Task: which of 13 crystals that contain carbon has a maximum zone-centre phonon frequency without LO shift of 697.63 cm⁻¹, within 9.00 cm⁻¹? We calculate the maximum zone-centre phonon frequency without LO shift with PET-OMAD-S in UPET 0.3.1, one candidate at a time.

Here is the mean nearest-neighbour distance for each candidate, taken from earlier calculations.

\begin{tabular}{lrr}
\hline
candidate & structure & mean nearest-neighbour distance (Å) \\
\hline
Si15C & Amm2 & 2.2409 \\
ZrTiC2 & C2/m & 2.2066 \\
NbW2CN2 & C2 & 2.1846 \\
ZrAlCN & P4/mmm & 2.2061 \\
HfTiWC3 & P3m1 & 2.1859 \\
Ta2Nb2CN & P3m1 & 2.1673 \\
AlWCO & P3m1 & 1.9065 \\
TiTaC2 & R-3m & 2.1772 \\
Hf3CN2 & I4/mmm & 2.2511 \\
ZrHfC & R3m & 2.2567 \\
HfTaWC3 & I4mm & 2.1931 \\
Si3PbC4 & P3m1 & 1.9196 \\
TiMoCN & R3m & 2.1072 \\
\hline
\end{tabular}

For crystals that contain carbon, earlier results show that a larger mean nearest-neighbour distance mostly goes with a lower maximum zone-centre phonon frequency without LO shift. We use this to pick the next candidate.

1. The first candidate is ZrHfC. The calculation gives 601.49 cm⁻¹.
2. This is too low. So we pick a crystal with a smaller mean nearest-neighbour distance: TiMoCN, with 2.1072 Å. It gives 696.39 cm⁻¹.

This matches the target of 697.63 cm⁻¹. The search ends here.